Which of 13 crystals of space group R3m has an effective hole mass of 2.14 mₑ, within 0.07 mₑ? I worked through them one at a time with PBEsol calculations in VASP.

I collected the band gap of the candidates from earlier calculations in this table:

```
candidate,band gap (eV)
Ti4NiPt3Ge4,0.83
AgPO3,1.09
Zn2HgS3,0.67
Si3SnO8,3.21
BaSr2Zr2Nb2O12,2.17
CdPbTe2,0.84
AlPN2,0.30
AlGa2In2N5,0.47
NbAu3Te3Se,0.82
GaAsO3,2.59
Al3InSb4,0.77
CrAgS2,0.49
MgZn4Hg3S8,0.79
```

In earlier results for crystals of space group R3m, the ones with a larger band gap mostly had a larger effective hole mass, which is what I used here.

1. The first run, on CdPbTe2, gives 0.45 mₑ.
2. That is too low. The next candidate has a larger band gap. It is GaAsO3, at 2.59 eV, and it gives 1.57 mₑ.
3. To bring the value up, Si3SnO8 is chosen for its larger band gap (3.21 eV). Result: 2.13 mₑ.

That matches 2.14 mₑ, so this is the crystal I was after, found in three runs.